I looked among 12 crystals that contain tungsten for a density of 18.6 g/cm³, within 0.4 g/cm³. The density was calculated for one candidate after another, with PBE in the unnamed code.

For all candidates, the mean atomic mass was known beforehand. It is listed here.

| candidate | mean atomic mass (u) |
|---|---|
| WSe (NiAs type) | 131 |
| AuW3 (Fm-3m) | 187 |
| W3Mo2 (Fmmm) | 149 |
| Be3W2N (P4mm) | 68 |
| Nb2WSe5 (P-6m2) | 96 |
| TiW2 (P6_3/mmc) | 139 |
| W3C (Cmcm) | 141 |
| Cu4WS4 (P6/mmm) | 63 |
| W3O (Cu3Au type) | 142 |
| W2Mo (Ccce) | 155 |
| Al2W2O (P6/mmm) | 88 |
| Ti2W (P-6m2) | 93 |

Among crystals that contain tungsten, earlier results show that those with a higher mean atomic mass mostly have a higher density. I used this to guide the choice.

The first candidate is Cu4WS4, and its density comes out as 5.0 g/cm³. The result lies below the target, so the next candidate was AuW3, with a higher mean atomic mass of 187 u. Its result is 18.8 g/cm³. This is the crystal sought, with a value that matches 18.6 g/cm³ within the tolerance.